To find the biaxial strain in the (001) plane that brings the density of Y3BePS4 (P-43m) to 3.651 g/cm³ (within 0.006 g/cm³), I ran a series of PET-MAD-S 1.6 calculations with UPET 0.3.1. The settings available are -4.5, -3, -1.5 and 0 %. No other values can be run.

At 0 % the result is 3.534 g/cm³.

At this point the result is too low. The physics helps here: stretching a crystal usually lowers its density. So −1.5 % is the sensible next step, and it returns 3.572 g/cm³.

A straight line through the last two runs reaches the target at about −4.6 %. The nearest available setting is −4.5 %, which gives 3.652 g/cm³.

That is within the tolerance, so the search stops here.